Selecting one of the crystals of three elements by its density

I am looking for a crystal among 11 crystals of three elements whose density is 8.3 g/cm³, give or take 0.2 g/cm³. Each candidate is calculated separately with PBE+D3(BJ) in GPAW.

For each candidate I already have the mean atomic mass:

| candidate | mean atomic mass (u) |
|---|---|
| Zn2TeSe (P-4m2) | 84.3 |
| VBiSe4 (Cm) | 96.0 |
| Al2AsN (P4/mmm) | 35.7 |
| Ta4TeSe7 (P3m1) | 117.0 |
| GaIn2S4 (P3m1) | 61.1 |
| VSn2Se6 (P-3m1) | 84.7 |
| Ga3Se2S (Cm) | 66.5 |
| NbTeS (P6_3mc) | 84.2 |
| Ta2PdSe6 (C2/m) | 104.7 |
| Zn2TeSe (P3m1) | 84.3 |
| CeTeO (half-Heusler) | 94.6 |

Among crystals of three elements, a higher mean atomic mass has mostly gone with a higher density in earlier results, so I chose the next candidate on that basis.

The first candidate is CeTeO, with a density of 6.3 g/cm³. Below the target, so next comes Ta4TeSe7, whose mean atomic mass is higher at 117.0 u. It gives 9.0 g/cm³. Linear estimate from the last two results: a mean atomic mass of about 111.2 u. Nearest remaining candidate: Ta2PdSe6, with 104.7 u. Result: 8.2 g/cm³. That matches the target of 8.3 g/cm³, and the search ends after three runs.